Here is a search problem. Which of these 14 crystals of space group C2 has a minimum direct gap of 1.012 eV to within 0.200 eV? We answer it with VASP 6.6.1 at the r2SCAN level, one candidate after another. We start from the volume per atom of the candidates, which earlier calculations provide:

| candidate | volume per atom (Å³) |
|---|---|
| GeSnO4 | 18.799 |
| ZnCdCu4Sn2S8 | 20.503 |
| Sc2In2As3F3 | 21.951 |
| Si2GePbO8 | 14.944 |
| SiGeSn2Se4S4 | 27.951 |
| Ga2Cu2TeS3 | 20.573 |
| TiGe2O6 | 15.083 |
| Si8Ge7C | 19.515 |
| ScAl2In3N6 | 11.085 |
| Al2GaIn5Te8 | 32.206 |
| HfSi2GeO8 | 16.472 |
| TiSn2O6 | 12.792 |
| TiSi2O6 | 14.331 |
| GaIn3Te2Se2 | 30.625 |

For crystals of space group C2, earlier results show the volume per atom and the minimum direct gap mostly moving in opposite directions, so a larger volume per atom suggests a smaller minimum direct gap. That guides our choice. As a first try we take TiGe2O6. The calculated minimum direct gap is 4.789 eV. Too high a result points to a larger volume per atom, and SiGeSn2Se4S4, at 27.951 Å³, is calculated next, yielding 2.263 eV. Since the result exceeds the target, the next candidate has a larger volume per atom. This is Al2GaIn5Te8 (32.206 Å³), which gives 1.010 eV. So this crystal is the one we were looking for.